## Finding the biaxial strain in the (001) plane that gives Co4NiPd3 (Amm2) a chosen mean nearest-neighbour distance

We seek the biaxial strain in the (001) plane at which Co4NiPd3 (Amm2) has a mean nearest-neighbour distance of 2.474 Å, within 0.001 Å. The calculations use PBEsol in VASP. The available settings are -3, -2, -1 and 0 %. No others can be used.

First run: at 0 %, the value is 2.491 Å. The value so far is too high. We know that stretching a crystal usually moves its atoms apart. The next setting is therefore -2 %. It gives 2.474 Å. This matches the target of 2.474 Å within the tolerance. The search ends after two runs.